For 9 crystals of space group I-4m2 that contain arsenic, the formation energy is not yet known. The crystal that reaches -0.1765 eV/atom, within 0.0200 eV/atom, is located by calculating the candidates successively with PBE in Quantum ESPRESSO 7.5.

The volume per atom of each candidate, known from earlier calculations, is listed in the table below.

| candidate | volume per atom (Å³) |
|---|---|
| Al2GaAs2P | 22.647 |
| In3Sb2As | 34.049 |
| In5AsP4 | 27.006 |
| BaCoNiAs2 | 20.217 |
| Ga2InAsP2 | 23.589 |
| Al5AsP4 | 21.370 |
| YAl2Ga4AsN8 | 12.785 |
| GaIn2SbAs2 | 29.732 |
| Ga5AsP4 | 21.349 |

Earlier results for crystals of space group I-4m2 that contain arsenic show that those with a larger volume per atom mostly have a higher formation energy. This guides the choice of candidates.

1. Starting with Al2GaAs2P, one obtains a formation energy of -0.4816 eV/atom.
2. A larger volume per atom is called for, as the last value was too low. For GaIn2SbAs2, with a volume per atom of 29.732 Å³, the calculation gives -0.1856 eV/atom.

Since this result is within the tolerance, the crystal in question is the one looked for.